We require the pressure that brings the lattice parameter a of NiPd2RuGe2 (P-6m2) to 4.149 Å (tolerance 0.002 Å). Runs were made with GPAW at the PBEsol level. Runs are limited to 0, 2.5, 5 and 7.5 GPa, and no intermediate settings are available.

Starting at 0 GPa, the value obtained is 4.175 Å.

With the current result too high, the search moves to 5 GPa, because pressure usually shortens the lattice parameters. The new value is 4.149 Å.

The result is within tolerance of the target of 4.149 Å, and the search closes here.